The question is what share of Hf replaced by Zr brings the volume per atom of Hf2S (P6_3/mmc) to 20.355 Å³, give or take 0.040 Å³. It is settled by PET-OMat-S calculations in UPET. No setting other than 0, 37.5, 50, 87.5 and 100 % can be run.

The first run, at 50 %, gives 19.914 Å³. That is too low, and one run does not show which way to go. A second run at 0 % gives 19.478 Å³.

Wrong direction. The next run is at 100 %, on the other side, and gives 20.374 Å³. That meets the target of 20.355 Å³ within the tolerance, so no further runs are needed. Between the runs, an interpolation puts exactly 20.355 Å³ at about 97.9 %.